Dependence of the strain normal to the plane of Ta2O5 (Cmmm) on the biaxial strain in the (001) plane

The question here is which biaxial strain in the (001) plane gives Ta2O5 (Cmmm) a strain normal to the plane of -0.076 %, within 0.010 %. It is answered by a series of PET-OMat-S+D3(BJ) calculations in UPET 0.3.1. Calculations are available only at the settings -1, -0.5, +0.5 and +1 %.

Starting at -0.5 %, the calculation produces 0.048 %. It is established that a crystal that is stretched in a plane usually gets thinner across it. Since the value so far is too high, the search moved to +1 %, where the calculation gave -0.097 %.

With the target between the values found at -0.5 % and +1 %, the next setting is +0.5 %, between these two. The result is -0.048 %. No available setting meets the tolerance. The settings +0.5 % and +1 % are neighbours, and the target of -0.076 % lies between their results, but neither result is close enough. The closer of the two is +1 %, with -0.097 %. A straight line between the two results reaches the target at about +0.79 %.